To find the biaxial strain in the (0001) plane giving NaNbSe2 (P6_3/mmc) a density of 5.56 g/cm³ (tolerance 0.02 g/cm³), a series of MACE-MPA-0 calculations was run in MACE 0.3.16. Settings other than -2.4, -1.2, 0, +1.2 and +2.4 % cannot be run.

A first calculation at 0 % yields 5.45 g/cm³.

Given that the present value is too low and that stretching a crystal usually lowers its density, the appropriate next setting is -1.2 %. It gives 5.56 g/cm³. This is within the tolerance, and the search ends.